# The band gap of crystals with the rock-salt structure: looking for a target value

The question in this section is which of 10 crystals with the rock-salt structure has a band gap of 11.02 eV, to within 0.30 eV. The band gap was calculated one candidate at a time with G0W0@PBE in VASP 6.6.1. Prior to the calculations reported here, each structure was relaxed with PBEsol.

Below is a table of the candidates with their mean atomic mass, which is already known.

```json
[
  {"candidate": "CsH", "mean atomic mass (u)": 67},
  {"candidate": "CsI", "mean atomic mass (u)": 130},
  {"candidate": "RbI", "mean atomic mass (u)": 106},
  {"candidate": "MgO", "mean atomic mass (u)": 20},
  {"candidate": "RbH", "mean atomic mass (u)": 43},
  {"candidate": "LiF", "mean atomic mass (u)": 13},
  {"candidate": "GaN", "mean atomic mass (u)": 42},
  {"candidate": "RbF", "mean atomic mass (u)": 52},
  {"candidate": "KF", "mean atomic mass (u)": 29},
  {"candidate": "BeO", "mean atomic mass (u)": 13}
]
```

Earlier results for crystals with the rock-salt structure show that those with a higher mean atomic mass mostly have a smaller band gap, and this was used to guide the choice of candidates.

The first candidate is RbI, and its band gap comes out as 6.15 eV. The result falls short of the target, so RbF was chosen for its lower mean atomic mass (52 u). It gives 9.00 eV. As this is too low, a crystal with a lower mean atomic mass was needed, and KF, at 29 u, gives 9.82 eV. Since the result is too low, I moved to BeO, whose mean atomic mass is lower at 13 u, and this gives 10.85 eV. Since this is within the tolerance, the search ended here with the crystal that was being looked for, having needed four runs.